This section searches 8 crystals that contain titanium for a density of 14.3 g/cm³, with a tolerance of 0.2 g/cm³. Each candidate is calculated in turn with PET-MAD-S 1.6 using UPET.

The following table gives the known mean atomic mass of every candidate.

| candidate | structure | mean atomic mass (u) |
|---|---|---|
| TiW2 | C2/m | 138.5 |
| TiCuRu2 | P4/mmm | 78.4 |
| ZrHf2TiN2 | Amm2 | 87.3 |
| Sr2TiO4 | I4/mmm | 41.0 |
| BaTiS3 | cubic perovskite | 56.3 |
| BaTiO3 | P6_3/mmc | 46.6 |
| Ti2Ta2Si3Ge | Pmmm | 76.8 |
| HfTi | Pmm2 | 113.2 |

Among crystals that contain titanium, a higher mean atomic mass mostly goes with a higher density, according to earlier results. The search makes use of this.

First, BaTiS3 is calculated, giving a density of 4.2 g/cm³. This result is too low, so the next candidate has a higher mean atomic mass: TiW2, with 138.5 u. It gives 14.3 g/cm³. This crystal fulfils the condition, which concludes the search.